## Picking a crystal with a set maximum zone-centre phonon frequency without LO shift from crystals that contain caesium

This brief searches 9 crystals that contain caesium for one whose maximum zone-centre phonon frequency without LO shift is 156 cm⁻¹, to within 10 cm⁻¹. Each candidate is calculated in turn with PET-OMAD-S, using UPET.

Already available for all candidates is the mean atomic mass, shown in the table.

| candidate | structure | mean atomic mass (u) |
|---|---|---|
| CsKPb2Br6 | P4/mmm | 107 |
| CsSn2PCl6 | P4/mmm | 61 |
| CsLi3S2 | P-3m1 | 36 |
| CsCaF3 | cubic perovskite | 46 |
| CsAu | CsCl type | 165 |
| CsPbF3 | cubic perovskite | 79 |
| CsCdSb | P4/nmm | 122 |
| CsBiO3 | cubic perovskite | 78 |
| Cs2LiSbI6 | Fm-3m | 116 |

For crystals that contain caesium, earlier results suggest that the mean atomic mass and the maximum zone-centre phonon frequency without LO shift tend to move in opposite directions. Candidates with a higher mean atomic mass are therefore expected to have a lower maximum zone-centre phonon frequency without LO shift.

We start with CsAu, which gives 60 cm⁻¹. Since the value is too low, we turn to CsCdSb, with a lower mean atomic mass of 122 u. The result is 135 cm⁻¹. Next comes CsKPb2Br6, whose mean atomic mass of 107 u is closest to the linear estimate of 110 u. Its result is 160 cm⁻¹. This is the crystal that was sought, and no further candidates need to be checked.